At which thickness of a film with (11-20) faces does the density of states near the Fermi level of TaWN2 (P-6m2) come to 0.59 states/eV per atom, within 0.03 states/eV per atom? Calculations with PBE, run in Quantum ESPRESSO 7.5, are used to answer this. Only the settings 4.4, 5.8, 7.3 and 8.7 Å can be used for runs.

The search begins at 8.7 Å, which gives 0.35 states/eV per atom.

An extreme setting was used first and produced a result below the target. Only one side of the range is left to search. 5.8 Å gave 0.61 states/eV per atom.

This result lies within the tolerance, so no further runs are needed. Total: two runs.